Among 17 crystals that contain niobium, one was sought with a mean nearest-neighbour distance of 1.926 Å, within 0.030 Å. The PBEsol calculations, run in the unnamed code, took one candidate at a time. Each candidate's mean atomic mass was already available and is listed below.

| candidate | mean atomic mass (u) |
|---|---|
| HfNb2WO8 (Cmm2) | 56.3 |
| TiNbN (P3m1) | 51.6 |
| TaNbSi2C4 (P3m1) | 47.3 |
| ScNbS4 (I-4) | 44.4 |
| TiNb2Co4Ag (R-3m) | 72.2 |
| NbCo2Cu (P3m1) | 68.6 |
| TaNb3P4 (R-3m) | 72.9 |
| NbVSi (P3m1) | 57.3 |
| NbVIr2O8 (Pmmm) | 54.7 |
| NbGaO4 (C2/m) | 37.8 |
| Ta3NbO10 (P1) | 56.8 |
| Ta3NbP4 (C2) | 95.0 |
| LiNbCoO4 (P4_322) | 31.8 |
| NbN (I4_1md) | 53.5 |
| Ta3Nb (Fm-3m) | 158.9 |
| NbPt2 (I4/mmm) | 161.0 |
| NbAlO4 (Pnc2) | 30.6 |

Earlier results for crystals that contain niobium showed that those with a higher mean atomic mass mostly had a larger mean nearest-neighbour distance, and this guided the choice.

First came NbPt2, and its mean nearest-neighbour distance turned out to be 2.739 Å. That was too high, so the next candidate had a lower mean atomic mass: NbCo2Cu, with 68.6 u. It gave 2.481 Å. With the result too high, the next pick was LiNbCoO4, whose mean atomic mass was lower at 31.8 u. It gave 1.913 Å. With that result, the search had found its crystal after three runs.